Density of HfSe2 (CdI2 type) as a function of share of Hf replaced by Zr

A target density of 6.65 g/cm³, with a tolerance of 0.10 g/cm³, is set for HfSe2 (CdI2 type). The required share of Hf replaced by Zr is located by calculations with PBE+D3(BJ) in the unnamed plane-wave code. Runs are possible only at the following settings: 0, 25, 50, 75 and 100 %.

The search is started at 0 %, where 7.66 g/cm³ is obtained. 25 % was chosen next and gave 7.16 g/cm³. It was selected because the first run, made at an extreme setting, gave a value that was too high, which leaves only the settings on one side.

By linear estimate, the target should be reached at about 50 %. The next run is therefore made at 50 %, which gives 6.66 g/cm³. This is within the tolerance, and the search ends after three runs.